Sought is the thickness of a film with (0001) faces at which SiO2 (P3_121) has a mean nearest-neighbour distance of 1.6038 Å (within 0.0007 Å). Calculations with PBE in VASP are used for this. Runs can be performed at the following settings only: 7.4, 9.2, 11 and 12.9 Å.

The first run is made at 12.9 Å, and 1.6066 Å is obtained.

Too high a value was returned by the first run, made at an extreme setting. This left settings on a single side, of which 11 Å was taken next. It gave 1.6035 Å.

The target of 1.6038 Å is reached within the tolerance. No further settings were tried.